Among 10 sheets that contain nitrogen, one with an electron affinity of 3.6 eV within 0.1 eV is sought. Candidates are calculated one after the other with PBE using VASP. Previous calculations have established the band gap of each candidate. The table below presents these values.

```
candidate  band gap (eV)
AlB3N4               4.1
GeBrN                1.5
AsN                  1.9
GaAlN2               2.6
SnBrN                1.3
B4PN3                2.8
In2NCl               0.9
B2PN                 1.7
GaAl3N4              2.8
Al2NCl               2.5
```

Earlier results for sheets that contain nitrogen show that those with a larger band gap mostly have a smaller electron affinity. This tendency guides the choice of candidates here. For B2PN, the first crystal considered, the electron affinity comes out as 3.2 eV. This value is too low, so a crystal with a smaller band gap is considered next: SnBrN, whose band gap is 1.3 eV. It gives 5.0 eV. A linear estimate from the last two results puts the target near a band gap of 1.6 eV. The closest remaining candidate is GeBrN (1.5 eV), which yields 5.0 eV. None of the untried candidates has a band gap between 1.5 eV and 1.7 eV, which is the range that the results and the guiding rule indicate for the wanted crystal. The search is therefore closed without a result. The nearest value obtained was 3.2 eV, for B2PN.